We want the pressure at which Cd2AsI (P-6m2) has a volume per atom of 26.3 Å³, to within 0.1 Å³. The runs below use r2SCAN in VASP. Keep in mind that the calculations are available at 0, 0.5, 1 and 2 GPa and at no other settings.

A first calculation at 0.5 GPa returns 27.1 Å³. At this point the result is too high. It is known that pressure lowers the volume per atom. Following that, the next run uses 1 GPa, and the value there is 26.9 Å³.

From a linear estimate through the last two points, the target should be reached at roughly 2.50 GPa. Running at the nearest setting, 2 GPa, gives 26.3 Å³. This is acceptably close to the target of 26.3 Å³, so the search is complete.